We search among 10 crystals that contain oxygen for one with a volume per atom of 14.17 Å³ within 0.20 Å³, computing one candidate at a time with PBE+U in VASP 6.6.1.

The candidates and their known mean atomic mass are:

| candidate | structure | mean atomic mass (u) |
|---|---|---|
| Mg2Co2OF6 | Fd-3m | 26.95 |
| Ba4Hf3VO12 | P4/mmm | 66.39 |
| GdMn4Cu3O12 | Im-3 | 37.98 |
| CaMnO3 | Pnma | 28.60 |
| La2MnIrO6 | P2_1/c | 62.10 |
| Ba2VIrO6 | Fm-3m | 61.38 |
| Sr3Ta2MnO9 | P-3m1 | 54.91 |
| CrSb6P2O16 | C2 | 44.02 |
| Nb2Mn3O8 | C2/c | 36.82 |
| Li4TiCrO6 | C2 | 18.63 |

Earlier results indicate that, among crystals that contain oxygen, the volume per atom is mostly larger when the mean atomic mass is higher. We let this guide the search.

1. Candidate one is Li4TiCrO6, which yields 8.89 Å³.
2. The result lies below the target. We move to a higher mean atomic mass and choose Ba4Hf3VO12 (66.39 u), which yields 14.30 Å³.

This crystal matches the target of 14.17 Å³, and the search stops after two runs.